Among 16 point defects in crystals that contain selenium, one is sought whose change in volume per atom lies within 0.10 % of −1.66 %. Candidates are calculated one after the other, using PBE+D3(BJ) in GPAW 26.7.0. Earlier calculations give the distance to the site's neighbours of each candidate. They are listed below.

```
candidate    crystal structure                                          defect  mean distance to neighbours (Å)
W3MoSe8                   Pmm2                      Br-doped, cell of 24 atoms                            2.622
TiSn2Se4S2                P3m1                                        12.5% Nb                            2.491
Ga8Se5S3                    Cm                      Br-doped, cell of 32 atoms                            2.709
MoTeSe                   P-6m2                       W-doped, cell of 24 atoms                            2.700
ZrHf2Se3S3                P3m1                       Y-doped, cell of 36 atoms                            2.719
In2SeS                   P-6m2                      Te-doped, cell of 32 atoms                            2.791
ZrSeS                     P3m1                      Sb-doped, cell of 27 atoms                            2.957
HfSe2                CdI2 type                      Ta-doped, cell of 27 atoms                            2.606
Sn2TeSeS2                 P3m1                      In-doped, cell of 24 atoms                            2.693
GaIn3Se2S2                 R3m                      As-doped, cell of 32 atoms                            2.614
GaIn3Te2Se2               P3m1                      Cd-doped, cell of 32 atoms                            2.774
Ga2TeSe                 P6_3mc                      Ge-doped, cell of 32 atoms                            2.629
W3MoSe6S2                 P3m1                                        16.7% Sb                            2.871
W2SeS3                    P3m1                       I-doped, cell of 36 atoms                            2.801
Ga2In2TeSe3               P3m1  25% Ge, −3% biaxial strain in the (0001) plane                            2.745
WMoSeS3                     Pm                       P-doped, cell of 24 atoms                            2.409
```

Among point defects in crystals that contain selenium, those with a larger distance to the site's neighbours mostly have a larger change in volume per atom. The search uses this as a guide.

First candidate: Br-doped W3MoSe8, with a change in volume per atom of −0.33 %.

Too high. P-doped WMoSeS3 is chosen next for its smaller distance to the site's neighbours of 2.409 Å. The result is −1.67 %.

The search ends with this crystal, after two runs. Its result is within the tolerance.